Which of the crystals that contain tin has the wanted refractive index at 589 nm with excitons

The task: among 13 crystals that contain tin, find one with a refractive index at 589 nm with excitons of 2.07, within 0.03. Each candidate is calculated in turn with G0W0+BSE in VASP. All structures come from an earlier relaxation with HSE06.

For every candidate, the mean atomic mass is known in advance:

| candidate | mean atomic mass (u) |
|---|---|
| Ba2TiSnO6 (P4mm) | 53.7 |
| Ba2TiSnO6 (Fm-3m) | 53.7 |
| Li2SnF6 (P321) | 27.4 |
| SnSiO4 (F-43m) | 35.1 |
| ZrSiGeSnO8 (I-4m2) | 36.6 |
| Li8SiSnO8 (Amm2) | 18.4 |
| BaSrSnO4 (Cmc2_1) | 58.2 |
| SnO2 (rutile) | 50.2 |
| Ba2ZrSnO6 (Fm-3m) | 58.1 |
| BaSnO3 (cubic perovskite) | 60.8 |
| SrSnO3 (Pnma) | 50.9 |
| Li8TiSnO8 (Amm2) | 19.4 |
| BaCaSnO4 (Cmc2_1) | 51.4 |

For crystals that contain tin, earlier results help. When the mean atomic mass is higher, the refractive index at 589 nm with excitons is mostly higher as well. The choice follows this trend.

For Li8SiSnO8, the first candidate, the calculation gives 1.70.

Below target, so the search turns to a higher mean atomic mass. SnSiO4 has 35.1 u and gives 1.44.

SnSiO4 did not follow the trend. Its result lies further from the target. Clearly mean atomic mass is only part of the picture. The search goes on. We are below the target, so we move to a higher mean atomic mass and take BaSnO3 (60.8 u). The result is 2.09.

It meets the tolerance. This crystal is the answer, found after three runs.